For Au4PbBi (F-43m), the question was at which biaxial strain in the (001) plane its in-plane stress would equal −0.4 GPa, within 0.1 GPa. It was answered with PBE calculations run in GPAW 26.7.0. No runs were possible at settings other than -1.6, -0.8, +0.8 and +1.6 %.

The first run, at −1.6 %, gave −0.9 GPa.

At this point the result was too low. It is known that more stretching needs more tensile stress, so the search moved to +0.8 %. This gave 0.3 GPa.

The straight line through the two latest points met the target at about −0.60 %. At −0.8 %, the nearest available setting, the result was −0.3 GPa.

The result matched the target of −0.4 GPa within the tolerance, and no further runs were made.